Which of these 10 crystals that contain silicon has a band gap of 1.8 eV, give or take 0.1 eV? We go through them one by one, computing the band gap with PBEsol in GPAW. All crystal structures had been relaxed with PBE before these calculations were run.

For every candidate the mean atomic mass is already known, and here it is:

| candidate | structure | mean atomic mass (u) |
|---|---|---|
| ZrHfTiSiO8 | Pmm2 | 39.5 |
| HfSi2N4 | Cc | 41.5 |
| Si5PbN8 | Pm | 32.8 |
| TiSi3O8 | Immm | 21.7 |
| CoNiSiGe | P2_1 | 54.6 |
| Si3GeO8 | R3m | 23.7 |
| Si10SnC | Pm | 34.3 |
| Pt5RuSiGe2 | Pm | 138.9 |
| Co4Si3Ge | R3 | 49.1 |
| SnSiO4 | Pmn2_1 | 35.1 |

So, going by earlier results for crystals that contain silicon, a higher mean atomic mass mostly means a smaller band gap, and that is how the candidate is chosen.

1. Beginning with Co4Si3Ge, we get a band gap of 0.0 eV.
2. We're below the target, so we pick Si3GeO8, whose mean atomic mass of 23.7 u is lower. That gives 4.6 eV.
3. Following a straight line through the last two results lands at a mean atomic mass near 39.2 u. ZrHfTiSiO8, at 39.5 u, is the nearest remaining match, and it gives 3.0 eV.
4. The result is too high, so a crystal with a higher mean atomic mass comes next: HfSi2N4, with a mean atomic mass of 41.5 u. It gives 1.8 eV.

So the search stops here, since this crystal is the one we were after, found after four runs.